### Finding the pressure that gives CoNiB (Fmmm) a wanted volume per atom

For CoNiB (Fmmm), we search for the pressure that yields a volume per atom of 8.398 Å³, allowing a deviation of 0.020 Å³. Each trial is a calculation with MACE-MPA-0 in MACE 0.3.16. The calculations, however, can only be carried out at 0, 4, 8 and 16 GPa, and at no other settings.

Starting at 0 GPa, we obtain 8.677 Å³. The result up to this point is too high. It is known that pressure lowers the volume per atom, so the setting has to be shifted accordingly, and with 4 GPa the calculation gives 8.537 Å³. A straight line through the last two runs reaches the target at about 8.0 GPa. The nearest available setting is 8 GPa, and there the result is 8.407 Å³. With this result inside the tolerance, the search stops, having taken three runs in total.